A search over crystals of space group Cm for a chosen value of effective electron mass

Which of 16 crystals of space group Cm has an effective electron mass of 0.265 mₑ, to within 0.020 mₑ? We calculate the effective electron mass with PBEsol in Quantum ESPRESSO 7.5, one candidate at a time.

For each candidate, the table lists the band gap from earlier calculations.

```
candidate,band gap (eV)
MgZnPb3Te5,0.4
ZrGePb2N4,1.7
Mg4Pb4SeS7,1.3
Li7AgO4,2.1
Y3Ga2InN6,1.3
Al2GaIn3As3P3,0.9
Al3B3AsN5,1.1
Al4In2As5P,1.2
YGa2N3,1.2
MgVSbO6,1.9
RbGeI2Br,0.7
ScAl3N4,3.6
In7AsP6,0.4
Al4GaBN6,3.8
Cd2PbTe2Se,0.8
Al2SiGeO7,3.7
```

Among crystals of space group Cm, a larger band gap has mostly gone together with a larger effective electron mass in earlier results, and this guides our choice.

First we calculate Al2SiGeO7 and find 0.440 mₑ. The result is above the target. We therefore try ScAl3N4, with a smaller band gap of 3.6 eV, and obtain 0.313 mₑ. The value lies above the target. Moving to a smaller band gap, we calculate MgVSbO6, whose band gap is 1.9 eV, and get 3.644 mₑ. The value for MgVSbO6 lies further from the target, which the rule of thumb did not predict. So the band gap is not all that matters, and we go on. Since we are above the target, we choose a crystal with a smaller band gap. MgZnPb3Te5, at 0.4 eV, gives 0.260 mₑ. This is the crystal we were looking for, and the search ends here after four runs.